Using PBEsol in VASP, we look for the share of In replaced by Ga at which InCuSeS (P3m1) reaches a mean nearest-neighbour distance of 2.38 Å, allowing 0.01 Å either way. The available settings are 0, 33.3, 66.7 and 100 %, and no others can be run.

The first result, at 100 %, is 2.30 Å. With the first run at one end of the range and its value too low, the remaining choices all lie on one side. Running 66.7 % gives 2.33 Å. The last two runs, joined by a straight line, point to about 11 %. So we take 0 %, the closest available setting, which gives 2.38 Å. This falls inside the tolerance, so the search is finished.